The aim is to find, among 9 crystals of space group R3m that contain carbon, a crystal whose density is 12.8 g/cm³ within 0.3 g/cm³. We use PET-OMAD-S in UPET and calculate one candidate at a time.

Each candidate's mean atomic mass is available in advance, as listed below.

```
candidate  mean atomic mass (u)
HfNbSiC                    77.9
NbVC2                      42.0
ZrTaCN                     74.5
Al4TeSeC2                  42.3
Si3Pb2C5                   55.9
TaVWC2                     88.0
SrLi4TeC                   36.4
TaNbC2                     74.5
Ge2Sn5C3                   77.5
```

Among crystals of space group R3m that contain carbon, a higher mean atomic mass has in earlier results mostly gone with a higher density, and we use this to pick the next candidate. We start with TaNbC2, which gives 9.0 g/cm³. This is too low, so we go to a crystal with a higher mean atomic mass: TaVWC2, whose mean atomic mass is 88.0 u. It gives 13.0 g/cm³. This is the crystal we were after, which ends the search after two runs.